It is to be determined which of 11 crystals of space group P-43m that contain selenium reaches an isotopically pure lattice thermal conductivity at 300 K of 87.2 W/(m K), with a tolerance of 3.0 W/(m K). The calculations are run one candidate at a time in VASP 6.6.1, with PBEsol.

The transverse speed of sound of each candidate, known from earlier calculations, is listed in the table below.

```
candidate  transverse speed of sound (km/s)
Be4TeSe3                              3.288
Cd4TeSe3                              1.606
NbCu3Se4                              2.089
Be4Te3Se                              2.945
Zn4SeS3                               2.709
Zn4Se3O                               2.290
Mg3ZnSe4                              2.136
NaLi7Se4                              2.782
MgBe3Se4                              2.932
Mg3HgSe4                              1.792
Cd4SeS3                               1.838
```

Among crystals of space group P-43m that contain selenium, a higher transverse speed of sound has mostly been found together with a higher isotopically pure lattice thermal conductivity at 300 K in earlier results. The choice of the next candidate was guided by this.

For Zn4Se3O, the first candidate, an isotopically pure lattice thermal conductivity at 300 K of 7.5 W/(m K) is calculated. Too low a value is found, so the search moves to a higher transverse speed of sound. For Be4TeSe3, with 3.288 km/s, 88.1 W/(m K) is obtained. With 88.1 W/(m K), Be4TeSe3 lies within the tolerance, and the search ends after two runs.